# Maximum zone-centre phonon frequency without LO shift across a set of crystals of four elements

Among 9 crystals of four elements, a crystal with a maximum zone-centre phonon frequency without LO shift within 20.00 cm⁻¹ of 445.50 cm⁻¹ is sought. Each candidate is calculated in turn with PBEsol, using GPAW 26.7.0.

The volume per atom of each candidate, known from earlier calculations, is listed below.

```
candidate,structure,volume per atom (Å³)
Ge3TeSeS,P3m1,22.229
CsHfTlF6,P3m1,18.242
CaMgSi2O6,R-3,11.262
LaYAl2O6,R32,10.524
AlIn4As3P2,C2,25.755
YScIn2N4,P2/m,12.581
CdAg2SiS4,I-42m,21.581
CaZrSeO2,P4/mmm,18.060
CaPbPBr,Pmm2,36.962
```

The choice is guided by earlier results for crystals of four elements, in which a larger volume per atom mostly coincides with a lower maximum zone-centre phonon frequency without LO shift. A first calculation for AlIn4As3P2 gives 406.37 cm⁻¹. This lies below the target. With its smaller volume per atom of 22.229 Å³, Ge3TeSeS is calculated next and gives 216.61 cm⁻¹. Contrary to the rule of thumb, Ge3TeSeS lies further from the target. The volume per atom alone does not decide the result, and the search goes on. Being below the target, this calls for a smaller volume per atom. YScIn2N4, at 12.581 Å³, gives 594.00 cm⁻¹. From a straight line through the two latest results, the target corresponds to a volume per atom of roughly 16.377 Å³. Among the remaining crystals, CaZrSeO2 (18.060 Å³) is closest. Its result is 450.10 cm⁻¹. This crystal satisfies the tolerance and is the one looked for, and the search concludes after four runs.